Choice of biaxial strain in the (100) plane for a target volume per atom of WSeS (Cm)

Runs with PBE+D3(BJ) in VASP 6.6.1 determine at which biaxial strain in the (100) plane the volume per atom of WSeS (Cm) comes to 18.9 Å³, within 0.1 Å³. The available settings are limited to -1.6, -0.8, 0, +0.8 and +1.6 %.

A first run at 0 % gives 18.6 Å³.

As the value is too low and stretching a crystal usually gives it more volume, the next run uses +0.8 %. The result is 18.9 Å³. With the target of 18.9 Å³ met within tolerance, no further run is needed. The search took two runs.